Here the question is which of 11 films with (100) faces that contain germanium has a work function of 4.243 eV, within 0.030 eV. To answer it, I calculate the work function with PBE in the unnamed plane-wave code, one crystal at a time.

The following table lists the mean nearest-neighbour distance for every candidate, as known from earlier calculations.

```json
[
  {"candidate": "Mo2SiGe(100)", "crystal structure": "P2_1", "film": "9.9 Å", "mean nearest-neighbour distance (Å)": 2.518},
  {"candidate": "TaWSi2GeC(100)", "crystal structure": "–", "film": "8 Å, C at the surface", "mean nearest-neighbour distance (Å)": 2.254},
  {"candidate": "Si2Ge3Sn6Pb(100)", "crystal structure": "C2", "film": "19.9 Å", "mean nearest-neighbour distance (Å)": 2.680},
  {"candidate": "Mn2SiGe(100)", "crystal structure": "P2_1", "film": "4.6 Å", "mean nearest-neighbour distance (Å)": 2.409},
  {"candidate": "Ni5Pd5Pt2Si5Ge3(100)", "crystal structure": "–", "film": "8 Å, Pt at the surface", "mean nearest-neighbour distance (Å)": 2.339},
  {"candidate": "Si4Ge5Pb(100)", "crystal structure": "I-4m2", "film": "4.1 Å", "mean nearest-neighbour distance (Å)": 2.457},
  {"candidate": "Cu2GeSe3(100)", "crystal structure": "Imm2", "film": "10.1 Å", "mean nearest-neighbour distance (Å)": 2.386},
  {"candidate": "LaGeSn(100)", "crystal structure": "I-4m2", "film": "6.5 Å", "mean nearest-neighbour distance (Å)": 2.862},
  {"candidate": "Ta2Ni5Pd5Si5Ge3(100)", "crystal structure": "–", "film": "8 Å, Ta at the surface", "mean nearest-neighbour distance (Å)": 2.384},
  {"candidate": "WMo3Si2Ge2(100)", "crystal structure": "–", "film": "10 Å, W at the surface", "mean nearest-neighbour distance (Å)": 2.519},
  {"candidate": "TaCo3Ir3Si3Ge2(100)", "crystal structure": "–", "film": "14 Å, Ta at the surface", "mean nearest-neighbour distance (Å)": 2.393}
]
```

Earlier results for films with (100) faces that contain germanium show that those with a larger mean nearest-neighbour distance mostly have a smaller work function. I use this to guide my choice.

First I calculate Mn2SiGe(100), which gives 4.362 eV. Since the value is too high, I choose a crystal with a larger mean nearest-neighbour distance, namely Si4Ge5Pb(100) at 2.457 Å. Its result is 4.237 eV. This candidate is the one I wanted, found after two runs.